Setting the mean nearest-neighbour distance of WSiGe (I4mm) by adjusting the pressure

Using PET-OMat-S in UPET 0.3.1, I searched for the pressure at which WSiGe (I4mm) has a mean nearest-neighbour distance of 2.622 Å, within 0.003 Å. As for the grid, it covers 0, 3, 6 and 12 GPa and nothing in between, since no other settings could be run.

At 0 GPa, the first calculation comes out at 2.649 Å. Given that pressure usually brings the atoms closer together and that the result is too high, 3 GPa is next. That run returned 2.639 Å. A straight line through the last two runs reaches the target at about 8.1 GPa. The nearest available setting is 6 GPa, which gives 2.629 Å. Still short of the target after a step the right way, so the run goes on to 12 GPa. It gives 2.612 Å. No setting hits the target. The target of 2.622 Å lies between the results for 6 GPa and 12 GPa, two neighbouring settings, but neither is within tolerance. The closest is 6 GPa at 2.629 Å, and a straight line between the two results reaches the target at about 8.5 GPa.

All runs in one place, in the order they were done:

| pressure (GPa) | mean nearest-neighbour distance (Å) |
|---|---|
| 0 | 2.649 |
| 3 | 2.639 |
| 6 | 2.629 |
| 12 | 2.612 |